Goal: a band gap of 2.92 eV ± 0.10 eV among 15 crystals that contain magnesium. Candidates are calculated one by one (PBE+D3, GPAW).

Known mean nearest-neighbour distances of the candidates, from earlier calculations:

| candidate | structure | mean nearest-neighbour distance (Å) |
|---|---|---|
| Mg2Si | antifluorite | 2.72 |
| Mg2Ga3InO8 | R-3m | 2.02 |
| MgCu2 | cubic Laves | 2.59 |
| MgZnBiI | P3m1 | 2.75 |
| MgZnPI | P3m1 | 2.45 |
| MgBr2 | R-3m | 2.69 |
| Mg2Sn | antifluorite | 2.91 |
| LiMg2Tl | Heusler | 3.00 |
| LiMg2Zn | Heusler | 2.83 |
| Mg2TeS | R3m | 2.53 |
| MgI2 | R-3m | 2.93 |
| Mg3ZnO4 | Pmmm | 2.11 |
| MgZn3Se2S2 | P3m1 | 2.40 |
| MgO | zinc blende | 1.99 |
| MgCd2Te3 | P3m1 | 2.80 |

For crystals that contain magnesium, earlier results link a larger mean nearest-neighbour distance mostly to a smaller band gap. The next candidate is picked accordingly.

The first candidate is MgZnBiI, with a band gap of 0.00 eV. Below the target, so a smaller mean nearest-neighbour distance is needed: Mg3ZnO4, at 2.11 Å, gives 2.97 eV. This matches 2.92 eV within the tolerance, so this crystal is the one looked for.